**Tuning the mean nearest-neighbour distance of SrHfTiPbO6 (Pmm2) by varying the strain along [100] under uniaxial stress**

Runs with PBEsol in Quantum ESPRESSO 7.5 were used to locate the strain along [100] under uniaxial stress at which the mean nearest-neighbour distance of SrHfTiPbO6 (Pmm2) equals 2.0578 Å to within 0.0007 Å. We can run the calculations at -3.6, -2.4, -1.2 and 0 % and at no other setting.

A first calculation at −1.2 % returns 2.0532 Å. So far the value is too low. The next setting follows from the fact that stretching a crystal usually moves its atoms apart, which points to 0 %. Its result is 2.0575 Å. That result is within the tolerance of the target, which ends the search.